### Finding the share of S replaced by Br that gives ReMo3S8 (Pmm2) a prescribed distance to the site's neighbours

For ReMo3S8 (Pmm2), the distance to the site's neighbours depends on the share of S replaced by Br. The aim is to find the setting that gives 2.625 Å within a tolerance of 0.005 Å, and r2SCAN+rVV10 calculations in the unnamed code are used for this. Calculations can be carried out at the following settings only: 0, 3.12, 6.25 and 12.5 %.

At 6.25 %, the calculation yields 2.639 Å.

As the result lies too high and one run gives no direction, a second calculation is carried out at 12.5 %. It yields 2.670 Å.

From a linear estimate based on the last two results, the target should be reached near 3.4 %. The run is therefore made at 3.12 %, the closest setting available, and 2.626 Å is obtained.

The target of 2.625 Å is thus met within the tolerance, and the search is complete after three runs.